The question is which of 12 crystals of space group R-3m reaches a Young's modulus of 181.9 GPa, with a tolerance of 10.0 GPa. PBEsol calculations in the unnamed plane-wave code test one candidate at a time. From earlier calculations, the volume per atom of every candidate is already known.

```
candidate  volume per atom (Å³)
LaHfN2                     14.0
Cs4PdPt                    43.5
Pd5Pt3                     14.7
KInSe2                     26.8
Ti3Co4Rh                   12.3
Rb4PdPt                    40.3
K4PCl                      37.3
ZnCN2                      10.5
SrNiCl6                    23.2
ScAlN2                      9.7
Mg3ZnC4N8                  10.8
K4PdPt                     36.1
```

Within crystals of space group R-3m, volume per atom and Young's modulus mostly move in opposite directions in earlier results, with a larger volume per atom giving a lower Young's modulus. This guides which candidate comes next.

The first calculation, for LaHfN2, gives 313.2 GPa. That lies above the target. Choosing a larger volume per atom leads to KInSe2, at 26.8 Å³, which gives 53.3 GPa. Linear estimate from the last two results: a volume per atom of about 20.5 Å³. The closest remaining candidate is SrNiCl6, at 23.2 Å³, giving 24.5 GPa. Contrary to the rule of thumb, SrNiCl6 lands further from the target. Volume per atom alone does not decide the outcome, and the search continues. Since the value is too low, Pd5Pt3 follows, with its smaller volume per atom of 14.7 Å³. The result is 184.4 GPa. The answer is Pd5Pt3, with 184.4 GPa, after four runs.